## Band gap of Al2SiO5 (P-1) versus pressure: search for a target value

For Al2SiO5 (P-1), the pressure giving a band gap of 7.788 eV (within 0.010 eV) is determined by HSEsol calculations in VASP. All structures had been relaxed with r2SCAN before these calculations. The available settings are limited to 0, 1.5, 3 and 4.5 GPa.

The run at 0 GPa comes first and gives 7.625 eV. With the value of the first run too low at the extreme setting, the search can proceed in one direction only. It continues with 1.5 GPa, giving 7.705 eV. Fitting a straight line to the last two runs puts the target near 3.1 GPa. At 3 GPa, the nearest available setting, the result is 7.781 eV. This is within tolerance of the target, 7.788 eV, and the search ends after three runs.